At which strain along [11-20] under uniaxial stress does the volume per atom of Cr2O3 (R-3c) come to 9.85 Å³, to within 0.01 Å³? Calculations with rigid-ion Morse in LAMMPS are used to answer this. Calculations are available only at the following settings: 0, +0.75, +1.5 and +2.25 %.

Starting at 0 %, the value obtained is 9.82 Å³.
So far the result is too low. It is known that stretching a crystal usually gives it more volume. The search therefore moves to +1.5 %, which yields 9.88 Å³.
A linear estimate based on the last two results places the target near +0.75 %. The closest setting that can be used is +0.75 %, and it yields 9.85 Å³.
With this result inside the tolerance, the search is complete after three runs.